The task is to find, among 9 crystals that contain bismuth, one with a volume per atom of 18.928 Å³ to within 0.700 Å³. I run r2SCAN in the unnamed plane-wave code for one candidate after another.

Below, each candidate is listed with its mean atomic mass, which I already have.

| candidate | mean atomic mass (u) |
|---|---|
| LiBi (P4/mmm) | 108 |
| BiSbO4 (P-4m2) | 66 |
| GaGeBiSe4 (I-4m2) | 95 |
| ScAl2BiO6 (R32) | 40 |
| Li4Mg3Bi (Im-3m) | 39 |
| ScAl2BiO6 (I-42m) | 40 |
| RbMgBi (P4/nmm) | 106 |
| TlBiS2 (R-3m) | 119 |
| ZnAlCu12Bi2 (P-6m2) | 80 |

The choice follows what earlier results show for crystals that contain bismuth, namely that the volume per atom tends to rise with the mean atomic mass.

My first run is for BiSbO4, and the result is 12.787 Å³. Too low, so I move to a higher mean atomic mass and pick ZnAlCu12Bi2 (80 u). The result is 13.912 Å³. The result is below the target. Next is GaGeBiSe4, with a higher mean atomic mass of 95 u, which gives 24.836 Å³. I did not find a suitable crystal. Based on the results and the guiding rule, the target of 18.928 Å³ calls for a mean atomic mass between 80 u and 95 u, and the candidates not yet computed all lie outside that range. Over three runs, the closest result was for ZnAlCu12Bi2, with 13.912 Å³.